# Share of Te replaced by Se as a control parameter for the lattice parameter a of WMoTe4 (single layer)

The question addressed here is the share of Te replaced by Se needed for the lattice parameter a of WMoTe4 (single layer) to reach 3.26 Å within 0.01 Å. It is answered by PET-OMAD-S calculations run in UPET. Calculations are available only at 0, 25, 50, 75 and 100 %.

A first calculation at 0 % yields 3.43 Å. A value that is too high at the extreme setting of the range leaves only one direction open. The search continued with 25 % and obtained 3.37 Å. A straight line through the previous two results crosses the target at about 71 %. Taking the nearest available setting, 75 %, yields 3.28 Å. The last step went in the right direction but not far enough, so the next run is made further on, at 100 %. It gives 3.26 Å. This satisfies the tolerance around the target 3.26 Å, and the search concludes after four runs.